Using rev-vdW-DF2 in VASP 6.6.1, the change in volume per atom was computed candidate by candidate to find, among 9 point defects in crystals that contain molybdenum, one at −0.64 % within 0.10 %. Earlier calculations had provided the distance to the site's neighbours for every candidate, as summarised in the following table.

```
candidate   crystal structure                                            defect  mean distance to neighbours (Å)
TaMo3Se8                P-6m2                                          3.12% Bi                            2.899
Nb2WMoS8                 Pmm2                                            25% Bi                            2.667
TiMoSe4                 P-6m2                        Al-doped, cell of 24 atoms                            2.583
TaMoS4                  P-6m2                        Cl-doped, cell of 24 atoms                            2.497
VMoTe3Se                 P3m1                         P-doped, cell of 24 atoms                            2.395
Mo2TeSe3                P-6m2                        Br-doped, cell of 36 atoms                            2.604
Mo4Te7Se                   Pm                                          12.5% Al                            2.864
TaMo3Se4S4               P3m1                                          8.33% As                            2.552
TaMoTe2Se2               P3m1  25% Bi, +1.2% biaxial strain in the (0001) plane                            2.974
```

Earlier results for point defects in crystals that contain molybdenum showed that those with a larger distance to the site's neighbours mostly had a larger change in volume per atom. This trend guided the choice of candidates.

1. First, 4.05 % was obtained for Nb2WMoS8 with 25% Bi.
2. Since the value exceeded the target, the next candidate was chosen with a smaller distance to the site's neighbours. The calculation for P-doped VMoTe3Se (2.395 Å) yielded −2.32 %.
3. From a straight line through the two latest results, the target was expected near a distance to the site's neighbours of 2.467 Å. We therefore calculated Cl-doped TaMoS4, with 2.497 Å, and obtained −0.98 %.
4. A linear estimate based on the last two results gave a distance to the site's neighbours of about 2.523 Å. The candidate TaMo3Se4S4 with 8.33% As, with 2.552 Å, was closest and resulted in −0.53 %.

The interval from 2.497 Å to 2.552 Å in distance to the site's neighbours was indicated by the results and the search rule as the location of the wanted crystal. No untried candidate lay within it, so the search was closed. The closest computed value was that of TaMo3Se4S4 with 8.33% As, −0.53 %.